## Finding a crystal with the right density of states near the Fermi level among crystals of space group P3m1

The task is to find, among 13 crystals of space group P3m1, a crystal with a density of states near the Fermi level of 0.88 states/eV per atom, to within 0.04 states/eV per atom, calculating one candidate at a time with PBEsol in Quantum ESPRESSO.

Earlier calculations provide the volume per atom for all of the candidates, collected in this table:

| candidate | volume per atom (Å³) |
|---|---|
| Al2NiCuPt | 14.25 |
| Si2Sn3C3 | 16.51 |
| Ta3VC2N2 | 10.42 |
| GeSn4C | 26.00 |
| Ga4Sb3As | 27.07 |
| HfTiC2 | 13.28 |
| HfWCN | 11.01 |
| Fe3CoAu2 | 13.50 |
| MgPbAs2 | 28.85 |
| InBSbAs | 21.12 |
| AlIn2BAs4 | 23.10 |
| FeCo2Ni | 10.57 |
| VWMoC | 12.78 |

Among earlier results for crystals of space group P3m1, those with a larger volume per atom mostly have a lower density of states near the Fermi level, so that is what guides the choice here.

Beginning with Si2Sn3C3, we get a density of states near the Fermi level of 0.22 states/eV per atom.

Since that is too low, FeCo2Ni, with a smaller volume per atom of 10.57 Å³, is next. Result: 0.86 states/eV per atom.

So this is the crystal we were looking for.